Task: find the biaxial strain in the (0001) plane that brings the Fermi velocity of CoCuPt (P3m1) to 4.565 ×10⁵ m/s (tolerance 0.007 ×10⁵ m/s). Method: LAK, program: VASP 6.6.1. The geometries come from an earlier relaxation with PBEsol. Only the following settings are available for calculation: -1.6, -0.8, 0, +0.8 and +1.6 %.

First run: 0 %, result 4.596 ×10⁵ m/s. This is too high. One run does not show which way to go, so a second run is made at +1.6 %. It gives 4.529 ×10⁵ m/s. A line through the last two points meets the target at about +0.74 %. The run at +0.8 %, the nearest setting, yields 4.563 ×10⁵ m/s. The tolerance is met, so no further run is needed.